**Finding the share of S replaced by Se that gives HfS2 (single layer) a chosen electron affinity**

For HfS2 (single layer), which share of S replaced by Se gives an electron affinity of 5.21 eV, to within 0.01 eV? Calculations with PBE, run in PySCF, will tell us. Calculations are possible at 0, 16.7, 83.3 and 100 %, but not at any setting in between.

Starting at 16.7 %, we obtain 5.16 eV. That value is too low, but a single run does not show in which direction to move. A second run at 0 % gives 5.22 eV. This is within the tolerance, so the search stops here.